Among 10 crystals of space group I-4m2 that contain ruthenium, we want one whose elastic constant C13 is 138.1 GPa, within 2.0 GPa. The elastic constant C13 comes from PBEsol calculations in the unnamed plane-wave code, one crystal at a time.

Earlier calculations give the formation energy of each candidate. The table lists them.

| candidate | formation energy (eV/atom) |
|---|---|
| TiAlAgRu | −0.29 |
| TaAl2Ru | −0.32 |
| TiAgRu2 | 0.06 |
| HfPtRuSi2 | −0.83 |
| ZrPtRuSi2 | −0.92 |
| HfNiRuSi2 | −0.77 |
| NbAlAgRu | −0.01 |
| AlCuRu2 | −0.08 |
| TiPtRuSi2 | −0.67 |
| Cu2AgRu | 0.46 |

Among crystals of space group I-4m2 that contain ruthenium, the elastic constant C13 is mostly higher where the formation energy is higher. This is known from earlier results. We choose candidates with it in mind.

1. Candidate 1 is HfNiRuSi2. We get an elastic constant C13 of 142.3 GPa.
2. This is too high. So we pick a crystal with a lower formation energy: HfPtRuSi2, with −0.83 eV/atom. It gives 140.9 GPa.
3. The value is above the target. So the next crystal should have a lower formation energy. ZrPtRuSi2 has −0.92 eV/atom, and it gives 134.4 GPa.

Result of the search: none. The wanted crystal should have a formation energy above −0.92 eV/atom and below −0.83 eV/atom. This follows from the search rule and the results so far. But no candidate we have not yet tried is in that range. The closest we got was 140.9 GPa, for HfPtRuSi2.